## Matching a target band gap within a set of crystals that contain fluorine

The question is which of 11 crystals that contain fluorine reaches a band gap of 6.7 eV within 0.2 eV. Calculations with G0W0@PBE in VASP address one candidate at a time. All crystal structures come from a prior relaxation with PBEsol.

The mean atomic mass of each candidate is already known:

```
candidate,mean atomic mass (u)
Li2SnF6 (P-31m),27.4
Cs2GaAgF6 (Fm-3m),55.7
KAsF6 (R-3m),28.5
CsCaF3 (cubic perovskite),46.0
NaF (rock salt),21.0
LiBe2BO3F2 (R32),13.5
CsRbZrF6 (P3m1),47.1
Cs2BrF (P4/mbm),91.2
KSrCO3F (P-6m2),29.4
CsF (CsCl type),76.0
CaLiF3 (cubic perovskite),20.8
```

Guide for the choice: in earlier results on crystals that contain fluorine, those with a higher mean atomic mass mostly had a smaller band gap. First candidate: CsCaF3. Its band gap is 10.5 eV. Above target. Cs2BrF, whose mean atomic mass is higher at 91.2 u, gives 6.6 eV. With a target of 6.7 eV, this crystal meets the criterion, and no further crystals are needed.